## Finding a target estimated Vickers hardness among crystals that contain aluminium

The task is to find, among 11 crystals that contain aluminium, one whose estimated Vickers hardness is 5.12 GPa within 0.07 GPa. The estimated Vickers hardness comes from PET-OMat-S calculations in UPET, run for one candidate at a time. Here is the formation energy of each candidate, taken from earlier calculations:

```
candidate	formation energy (eV/atom)
AlInB2Sb4 (Cm)	0.3721
Al2InAs2P (I-4m2)	-0.4159
AlGaIn2SbAs3 (Pmm2)	-0.2502
Al5Sb2As2P (R3m)	-0.3223
Al3GaSbAs2P (Cm)	-0.3630
Al5Ga2InAs6P2 (Pm)	-0.4332
GaAlAs2 (R3m)	-0.4053
Al2GaSb2As (Pm)	-0.2173
Al4InAs2P3 (R3m)	-0.4803
AlGa4P5 (R3m)	-0.4630
Al2GaSbAs2 (I-4m2)	-0.2947
```

In earlier results for crystals that contain aluminium, the formation energy and the estimated Vickers hardness mostly move in opposite directions. A higher formation energy therefore points to a lower estimated Vickers hardness, and that guides the choice.

1. For Al2InAs2P, the first candidate, the result is 5.29 GPa.
2. The last result lies above the target. Going to a higher formation energy, the choice is GaAlAs2 with -0.4053 eV/atom, giving 5.98 GPa.
3. The value for GaAlAs2 went away from the target despite its formation energy, so that property alone does not settle it. The search goes on from here. To bring the value down, the next candidate has a higher formation energy: Al2GaSb2As (-0.2173 eV/atom). The result is 4.67 GPa.
4. A linear estimate from the last two points places the target near a formation energy of -0.2819 eV/atom. The nearest candidate left is Al2GaSbAs2 (-0.2947 eV/atom), which gives 5.07 GPa.

This is close enough to 5.12 GPa, and the search ends here after four runs.